At which strain along [001] under uniaxial stress does the transverse strain of NiB (Cmcm) reach -0.415 %, within 0.040 %? We answer this with PET-MAD-S 1.6 calculations in UPET. Our setup supports runs at -1.5, -0.75, +0.75 and +1.5 % only.

We start at +0.75 % and obtain -0.203 %. The current result is too high, and a crystal that is stretched in one direction usually shrinks across it. The next run therefore uses +1.5 % and yields -0.418 %. The result matches the target of -0.415 % within the tolerance, and the search stops after two runs. Between the runs, exactly -0.415 % corresponds to about +1.490 % by interpolation.